Searching crystals that contain potassium for a wanted maximum atomic spin moment

We have 12 crystals that contain potassium. We want one with a maximum atomic spin moment of 4.1 μB, give or take 0.1 μB. Each candidate is calculated in turn with PBE in the unnamed code. The following table lists the volume per atom of the candidates. All values come from earlier calculations.

```
candidate                 volume per atom (Å³)
RbK3Ni2O4 (Amm2)                        21.504
K2MnS2 (Ibam)                           27.749
KGdIr2S6 (P4/mmm)                       20.459
K2MgFeF6 (C2/m)                         14.139
KHf2TiO6 (C2/m)                         15.506
KMnP2S7 (C2)                            25.387
RbKHo2S4 (C2/m)                         26.947
KNiF3 (cubic perovskite)                13.380
RbK2Mn2F7 (I4/mmm)                      16.716
KLaV2O6 (P4/mmm)                        11.565
KCa2OsO6 (Fm-3m)                        15.181
K2CuF4 (C2/m)                           15.873
```

Among crystals that contain potassium, a larger volume per atom mostly goes with a larger maximum atomic spin moment. Earlier results show this. It guides which candidate to try next.

We calculate K2CuF4 first. Its maximum atomic spin moment is 0.7 μB. We are below the target. We pick a crystal with a larger volume per atom. That is KMnP2S7, with 25.387 Å³, and it gives 3.5 μB. Linear estimate from the last two results: volume per atom about 27.426 Å³. Closest remaining candidate K2MnS2 (27.749 Å³) gives 4.1 μB. This crystal is the one sought. The search took three runs.